# Matching a required bulk modulus within a set of crystals that contain boron

I ask which of 12 crystals that contain boron has a bulk modulus of 169 GPa, within 8 GPa, and calculate the bulk modulus one candidate at a time with PET-OMat-S in UPET.

For each candidate, earlier calculations provide the formation energy, which I list below.

| candidate | formation energy (eV/atom) |
|---|---|
| LuFe2B2C (I4/mmm) | -0.41 |
| InB6Sb7 (R3m) | 0.39 |
| AlFe3B (Pm-3m) | -0.15 |
| Mn4BC (P4/mcc) | -0.18 |
| B4PN3 (P-43m) | -0.59 |
| InBN2 (I-42d) | -0.28 |
| MnCrFe8Si2B4 (I4/m) | -0.35 |
| In3BP4 (Pm) | -0.04 |
| B4SbAsP2 (R3m) | -0.01 |
| Fe3CoB4 (C222) | -0.36 |
| Hf6SiSnB (P-6) | -0.46 |
| Ta2B (Pbcn) | -0.32 |

In earlier results for crystals that contain boron, candidates with a higher formation energy mostly showed a lower bulk modulus. I choose the next candidate accordingly.

The first candidate is In3BP4, for which I obtain 67 GPa.

Since the value is too low, the next candidate should have a lower formation energy. I take LuFe2B2C (-0.41 eV/atom), which yields 176 GPa.

This crystal is the one sought, as its value is close enough to 169 GPa to meet the tolerance.